For ZrSeS (P6_3mc), the question was which share of Zr replaced by Ti would bring the volume per atom to 24.45 Å³, within 0.20 Å³. Runs with r2SCAN+D3(BJ) in the unnamed code were made to settle it. Runs could be carried out only at 0, 25, 50, 75 and 100 %, so the search was restricted to these settings.

At 75 %, the first calculation gave 21.70 Å³. The value was too low. Since one run could not tell us the direction, we tried 25 % next and obtained 23.53 Å³. The last step went the right way but not far enough, so the next run was made further on, at 0 %. It gave 24.43 Å³. The value was within the tolerance of the target, which ended the search.